For AlAs (wurtzite), I'm looking for the thickness of a film with (10-10) faces that gives a surface energy of 0.611 J/m² ± 0.005 J/m², using PBE in GPAW. The settings we could run are 3.5, 7, 10.5 and 14 Å. Nothing in between was computed.

At 14 Å the result is 0.625 J/m². The value from the first run is too high, and that run used the end setting of the range. So the only settings worth trying are on the opposite side. With 10.5 Å the result is 0.623 J/m². That moved toward the target but fell short. The next run, at 7 Å, gives 0.611 J/m². That is within the tolerance, so the search stops here.